### Setting the lattice parameter c of TaMoN2 (Pmm2) by varying the share of N replaced by O

In this section I look for the share of N replaced by O that brings the lattice parameter c of TaMoN2 (Pmm2) to 4.988 Å, within 0.001 Å, with calculations done in UPET 0.3.1 at the PET-OMAD-S level. Only the settings 0, 6.25, 12.5 and 25 % were available for the runs.

The first run, at 12.5 %, gives 4.993 Å. As the value so far is too high and one run gives no direction, a second calculation at 6.25 % was carried out, with the result 4.988 Å. That is within the tolerance, so this run concluded the search.